### Search for the biaxial strain in the (0001) plane that gives ZrTe (WC type) a target mean nearest-neighbour distance

At which biaxial strain in the (0001) plane does ZrTe (WC type) have a mean nearest-neighbour distance of 2.940 Å? A deviation of up to 0.001 Å is accepted. The search uses PBE calculations run in CP2K. No runs can be made at settings other than -0.75, 0, +0.75 and +1.5 %.

A first run at 0 % gives 2.944 Å.

The last result was too high. It follows from physics that stretching a crystal usually moves its atoms apart. The search accordingly proceeds to −0.75 %. The run gives 2.940 Å.

The condition is fulfilled. No further runs are needed.